The question here is which biaxial strain in the (0001) plane gives VMn4Cr2W (R-3m) a density of states near the Fermi level of 1.306 states/eV per atom, within 0.004 states/eV per atom. It is answered by a series of PBEsol calculations in SIESTA 5.4.2. Calculations are available only at the settings 0, +0.75, +1.5 and +2.25 %.

Starting at +1.5 %, the calculation produces 1.363 states/eV per atom.

A second point is needed, as the value is too high but one run cannot show which way to go. At 0 %, the result is 1.306 states/eV per atom.

That result is within the tolerance, and the search is complete after two runs.